**Search among crystals with the Heusler structure that contain tin for a target shear modulus**

PET-OMat-S calculations in UPET are run one candidate at a time to find which of 9 crystals with the Heusler structure that contain tin has a shear modulus of 46.4 GPa, within 2.0 GPa.

From earlier calculations, the mean nearest-neighbour distance is known for every candidate:

| candidate | mean nearest-neighbour distance (Å) |
|---|---|
| Co2AgSn | 2.66 |
| MnRh2Sn | 2.72 |
| Ac2ZnSn | 3.48 |
| Ni2AuSn | 2.68 |
| Li2AgSn | 2.83 |
| FeRu2Sn | 2.70 |
| FeCo2Sn | 2.59 |
| InNi2Sn | 2.74 |
| CuRh2Sn | 2.69 |

Guiding the choice here is a trend from earlier results for crystals with the Heusler structure that contain tin, in which a larger mean nearest-neighbour distance mostly comes with a lower shear modulus.

1. Starting with InNi2Sn, the shear modulus comes out as 24.3 GPa.
2. FeCo2Sn follows, as its mean nearest-neighbour distance of 2.59 Å is smaller and the last result was too low. The result is 45.5 GPa.

With the target of 46.4 GPa met within the tolerance, this crystal is the one that was looked for.